This entry records a search for the pressure at which Al2Ga2AsP3 (Pm) has a density of 3.656 g/cm³, to within 0.004 g/cm³. All runs use PBEsol in VASP 6.6.1. It should be recorded that runs were possible at 0, 0.5, 1, 1.5 and 2 GPa and at no other settings.

A first calculation was made at 0 GPa. It gave 3.591 g/cm³. The present result is too low, and because pressure raises the density, the appropriate side of the range is clear. The next run, at 0.5 GPa, returned 3.612 g/cm³. A straight line through the last two runs reaches the target at about 1.55 GPa. The nearest available setting, 1.5 GPa, gave 3.655 g/cm³. The target is thus met within the tolerance, and the search concludes.